Tuning the band gap of Cs2Pb2Br3Cl3 (P-4m2) by pressure

We search for the pressure that brings the band gap of Cs2Pb2Br3Cl3 (P-4m2) to 1.16 eV ± 0.02 eV, using PBE+D3 in CP2K. The geometries come from a prior relaxation with PBEsol. Calculations are available only at 0, 1, 2 and 4 GPa.

The search begins at 1 GPa, with a result of 1.39 eV. The result is above the target. A run at 0 GPa shows which way to move, giving 1.58 eV. A straight line through the last two results puts the target near 2.2 GPa. We run the nearest available setting, 2 GPa, and get 1.22 eV. The change was in the right direction but too small, so the next run is at 4 GPa. It gives 1.17 eV. This meets the target within the tolerance, which ends the search.

The table gives every run in the order of execution.

```
pressure (GPa)  band gap (eV)
1                        1.39
0                        1.58
2                        1.22
4                        1.17
```